Among 12 crystals of space group Fm-3m, we look for a formation energy of -3.268 eV/atom within 0.100 eV/atom, running LDA calculations in SIESTA for one candidate at a time. The candidates and their mean nearest-neighbour distances, known from earlier calculations, appear in the table.

```
candidate	mean nearest-neighbour distance (Å)
Ba2CaMoO6	2.145
TiSnBr6	2.521
Ba2NaBrO6	2.064
Rb2NbBiO6	2.175
TiSnF6	1.920
Rb2TeCl6	2.763
AuPt7	2.761
Rb2NbVO6	2.081
TaNb3	2.817
FeW3	2.650
Ca2ScTaO6	2.121
SrNb2PbO6	2.166
```

Earlier results for crystals of space group Fm-3m show that those with a larger mean nearest-neighbour distance mostly have a higher formation energy, and this guides the choice. We start with SrNb2PbO6, which gives -2.973 eV/atom. The last value lies above the target, so the next candidate needs a smaller mean nearest-neighbour distance. We choose Rb2NbVO6 (2.081 Å), which gives -2.692 eV/atom. For Rb2NbVO6, the value moves the wrong way despite its mean nearest-neighbour distance. So mean nearest-neighbour distance is not the only factor, and the search continues. We are above the target and move to a smaller mean nearest-neighbour distance: TiSnF6, at 1.920 Å, yields -3.226 eV/atom. The result identifies this crystal as the one sought, which completes the search.